Thickness of a film with (001) faces as a handle on the band gap of Ga2O3 (C2/m)

The goal is a band gap of 1.711 eV, within 0.004 eV, for Ga2O3 (C2/m). The setting to adjust is the thickness of a film with (001) faces, and each run uses r2SCAN in VASP. For this exercise, the available settings are limited to 5.6, 11.3, 16.9 and 22.6 Å.

A first calculation at 11.3 Å yields 1.735 eV. Next, to find out which way to move from a value that is too high, we run at 5.6 Å: 2.012 eV. Wrong direction. On the other side, at 16.9 Å, the result is 1.711 eV. With this, the result is within the tolerance and we stop after three runs.

For reference, here are the runs just described, listed in the order in which they were done.

| thickness (Å) | band gap (eV) |
|---|---|
| 11.3 | 1.735 |
| 5.6 | 2.012 |
| 16.9 | 1.711 |